**A search among crystals of four elements for a crystal with a given maximum zone-centre phonon frequency without LO shift**

Among 13 crystals of four elements, we seek one whose maximum zone-centre phonon frequency without LO shift equals 767.83 cm⁻¹ within 10.00 cm⁻¹. The maximum zone-centre phonon frequency without LO shift is computed with MACE-MPA-0+D3(BJ) in MACE 0.3.16, for a single candidate per run.

The following table gives, for each candidate, the bulk modulus as found in earlier calculations.

```
candidate          bulk modulus (GPa)
WMo2Se3S3 (Cm)                   70.7
Sc2GaInO6 (P-3m1)               154.8
CdHg4Te4S (Imm2)                 40.1
BeCd3Se2S2 (Cmm2)                58.8
Lu2TaNbO8 (P2)                  153.0
Y2ZrHgO6 (P2_1/c)                72.2
MgZn3CdO5 (R3m)                 119.3
YScInN3 (P3m1)                  174.0
NaGeNO (Pca2_1)                  94.4
AlGaIn2S6 (P-6m2)                91.4
Ca2TiSnO6 (Fm-3m)               174.6
W2MoSe2S4 (Cm)                   72.3
LuAl2InO6 (Cm)                  148.3
```

Previous results for crystals of four elements suggest a rule we can use here: a higher bulk modulus mostly comes with a higher maximum zone-centre phonon frequency without LO shift. We pick candidates accordingly.

We start with Lu2TaNbO8 and obtain a maximum zone-centre phonon frequency without LO shift of 785.10 cm⁻¹. Since we are above the target, we move to a lower bulk modulus. LuAl2InO6, at 148.3 GPa, gives 771.84 cm⁻¹. That meets the target of 767.83 cm⁻¹, so the search stops with this crystal.